Finding the pressure that gives SrF2 (fluorite) its target minimum direct gap

At which pressure does the minimum direct gap of SrF2 (fluorite) hit 7.56 eV, within 0.04 eV? We find out by running PBEsol calculations in the unnamed plane-wave code. Keep in mind that the calculations can only be done at -2, -1, 0, 0.3, 0.7, 1.5, 3, 5, 7.5 and 10 GPa.

Starting point: 0.3 GPa, which gives 7.02 eV. Since the result is too low and a single run gives no direction, we add a run at 0.7 GPa, which gives 7.05 eV. From the last two runs, a linear estimate lands at about 7.50 GPa. The closest setting we can use is 7.5 GPa. Result: 7.46 eV. A straight line through the last two runs reaches the target at about 9.16 GPa. The nearest available setting is 10 GPa, which gives 7.58 eV. Good enough: it is inside the tolerance band around 7.56 eV, so no further runs are needed.